# Controlling the mean nearest-neighbour distance of Na4SeS (P4/mmm) by biaxial strain in the (001) plane

Calculations with PBEsol in VASP serve to find the biaxial strain in the (001) plane that brings the mean nearest-neighbour distance of Na4SeS (P4/mmm) to 2.866 Å, to within 0.003 Å. Calculations are available only at -2, -1, 0, +1 and +2 %, so the answer must be chosen from these settings.

At 0 %, the starting point, the result is 2.852 Å. The value so far is too low. Since stretching a crystal usually moves its atoms apart, the next run uses +1 %, which gives 2.866 Å. The result is within the tolerance, which ends the search after two runs.